Our question: which of 13 crystals that contain sodium has a band gap of 3.62 eV, within 0.20 eV? We calculate the band gap for one candidate at a time, with PBEsol in Quantum ESPRESSO 7.5. Before we start, here is the formation energy of each candidate, taken from earlier calculations.

```
candidate     structure  formation energy (eV/atom)
Na2LiScF6         Fm-3m                     -3.2402
Na3CrI6           P-31c                     -1.0564
Cs2NaScF6         Fm-3m                     -3.3430
NaGe3        Cu3Au type                      0.1032
NaTcO4           I4_1/a                     -1.6853
NaAgRe2O8           I-4                     -1.5566
Na5ReO6            C2/m                     -1.7715
Na3Ca2Cl7        I4/mmm                     -2.0162
NaMo2O4          spinel                     -1.6181
NaLiMgGeO4         C2/m                     -2.1049
NaTaGeO5           C2/c                     -2.3550
BaNaCa5LiN2        Amm2                     -0.4582
Na3SbO4           P-43n                     -1.5455
```

Among crystals that contain sodium, a higher formation energy mostly goes with a smaller band gap. This guides our choice.

First up: Na5ReO6. We get a band gap of 2.34 eV.

With the result below the target, the search moved to NaTaGeO5, whose formation energy is lower at -2.3550 eV/atom, and obtained 3.44 eV.

We have found the crystal we were looking for. The search is over.